The maximum atomic spin moment of Nb2CrCN2 (Immm) depends on the biaxial strain in the (001) plane. We seek the setting that gives 2.072 μB, within 0.008 μB, using calculations with PBEsol in VASP 6.6.1. The admissible settings for a run are 0, +1.2, +2.4 and +3.6 %. No other values can be treated.

We begin at 0 %, which yields 2.022 μB. The first run was placed at one end of the range of settings, and its result came out too low. Only settings on one side are left to try, so the search moves to +1.2 %, which gives 2.068 μB. This value is close enough to 2.072 μB, and the search is complete after two runs.